### Pressure as a control parameter for the mean nearest-neighbour distance of La4TiAs4C (P-6m2)

The question addressed here is the pressure needed for the mean nearest-neighbour distance of La4TiAs4C (P-6m2) to reach 2.4229 Å within 0.0030 Å. It is answered by PBEsol calculations run in Quantum ESPRESSO 7.5. Calculations are available only at 0, 2, 4 and 6 GPa.

The search starts at 0 GPa, where the result is 2.4816 Å. So far the value is too high. It is known that pressure usually brings the atoms closer together. The next run accordingly used 2 GPa and obtained 2.4602 Å. From a linear estimate through the last two points, the target lies at about 5.5 GPa. The next run therefore uses 6 GPa and gives 2.4249 Å. The value falls within the tolerance, which ends the search after three runs.